At which strain along [100] under uniaxial stress does Sc3AlN4 (Pm) have a minimum direct gap of 1.85 eV, within 0.01 eV? We answer this question with PBE calculations in VASP. Our runs are limited to the settings 0, +1, +2 and +3 %.

The search starts at 0 %, where the result is 1.68 eV. I start at one end of the range, and the result falls short. This leaves settings on one side only. With +1 %, the value becomes 1.75 eV. From a linear estimate based on the last two runs, we expect the target near +2.4 %. We run at +2 %, the closest available setting, and obtain 1.85 eV. This meets the target of 1.85 eV within the tolerance, and the search finishes after three runs.